For NaScO2 (I4_1/amd), we look for the pressure that brings the lattice parameter a to 4.375 Å, within 0.002 Å. Each setting is calculated with PBEsol, using VASP 6.6.1. The calculations are limited to 0, 1.5, 3, 4.5 and 6 GPa, and no other settings are possible.

A first calculation at 0 GPa gives 4.387 Å. Current value: too high. Because pressure usually shortens the lattice parameters, the search moves toward 1.5 GPa. Result: 4.374 Å. That is close enough to the target 4.375 Å, and the search ends after two runs.